## Matching a wanted effective hole mass within crystals that contain sulfur

Among 8 crystals that contain sulfur, one with an effective hole mass of 0.180 mₑ, within 0.010 mₑ, is sought. Candidates are calculated one at a time with SOGGA in VASP.

Earlier calculations give the following values of band gap for the candidates:

```
candidate    structure  band gap (eV)
Zn3BeSeS3          R3m          2.354
In4SeC2S           I-4          0.510
MgZn2SeS2        I-4m2          1.953
Zn3CdSeS3          R3m          1.469
Ba2Ca2BiAsS       I4mm          0.328
Zn3HgSeS3          R3m          1.020
Zn2BeSeS2        I-4m2          2.354
Al4SeC2S           I-4          1.253
```

Among crystals that contain sulfur, those with a larger band gap have mostly had a larger effective hole mass in earlier results, and the choice of candidates follows this.

1. Starting with Al4SeC2S gives 0.427 mₑ.
2. Too high, hence a smaller band gap. Ba2Ca2BiAsS, at 0.328 eV, gives 0.179 mₑ.

With the result inside the tolerance of the target, this crystal is the one sought. The search took two runs.